Finding the thickness of a film with (11-20) faces at which Ti (P6/mmm) reaches a given work function

We want to find the thickness of a film with (11-20) faces that brings the work function of Ti (P6/mmm) to 4.003 eV, with a tolerance of 0.030 eV, using PBEsol calculations in GPAW. Runs are available only at 4.5, 6.8, 9 and 11.3 Å, and no intermediate settings may be used.

The first run, at 6.8 Å, gives 4.455 eV. That lies too high, but with only one result we cannot yet tell which way to move. A second run at 9 Å gives 4.471 eV. That step made things worse, so the next setting, 4.5 Å, lies on the other side. It gives 3.992 eV. That is close enough to 4.003 eV to meet the tolerance, and the search is therefore finished.